We want to find the share of N replaced by P at which MgZnSi2N4 (P2_1) has a lattice parameter b of 5.231 Å, give or take 0.060 Å. To find it, we run SevenNet-l3i5 calculations in SevenNet. The available settings are limited to 0, 37.5, 62.5, 75 and 100 %.

At 37.5 %, the first calculation yields 5.340 Å.

Since the value is too high and one run shows no direction, we add a run at 75 %. It comes out at 5.912 Å.

We went in the wrong direction, so we turn around and calculate at 0 %. The result is 5.058 Å.

Here the search finds no suitable setting. Neighbours 0 % and 37.5 % give results on either side of 5.231 Å, and both are outside the tolerance. The best we can do is 37.5 %, at 5.340 Å. Interpolating in a straight line between the two results, the target would be reached at about 23 %.

All the runs from this section are collected in the following table, in the order in which they were done.

| share replaced (%) | b (Å) |
|---|---|
| 37.5 | 5.340 |
| 75 | 5.912 |
| 0 | 5.058 |